Which of 9 crystals that contain molybdenum has a formation energy of -0.231 eV/atom, within 0.040 eV/atom? The candidates were calculated one at a time with r2SCAN in GPAW 26.7.0 to answer this. Known values of the mean atomic mass for all candidates are collected in the following table.

\begin{tabular}{lr}
\hline
candidate & mean atomic mass (u) \\
\hline
W4Mo3N7 (P-6m2) & 80 \\
NbPt2Mo5 (P-4m2) & 120 \\
HfTiMo2N4 (Pmm2) & 59 \\
Ta2ReMoP4 (Pmm2) & 96 \\
Ta3MoC4 (Pm-3m) & 86 \\
AlIrMo6 (P-4m2) & 99 \\
Nb2MoO8 (Cmm2) & 37 \\
Al3Mo3SiGe2 (C2) & 60 \\
Ta3WMo2 (Amm2) & 153 \\
\hline
\end{tabular}

The choice of candidates was guided by a trend seen earlier for crystals that contain molybdenum: where the mean atomic mass is higher, the formation energy is mostly higher as well. NbPt2Mo5 is taken first, and its formation energy comes to -0.162 eV/atom. Since the result lies above the target, the next candidate has a lower mean atomic mass. It is Ta2ReMoP4, at 96 u, and it gives -0.696 eV/atom. The value is too low, which points to a crystal with a higher mean atomic mass, and AlIrMo6, whose mean atomic mass is 99 u, yields -0.164 eV/atom. After three runs, the search closes without finding the crystal. The rule that guided it, applied to the values obtained, calls for a mean atomic mass from 96 u to 99 u, but no remaining candidate has a mean atomic mass in that range. The closest value came from AlIrMo6, which gave -0.164 eV/atom.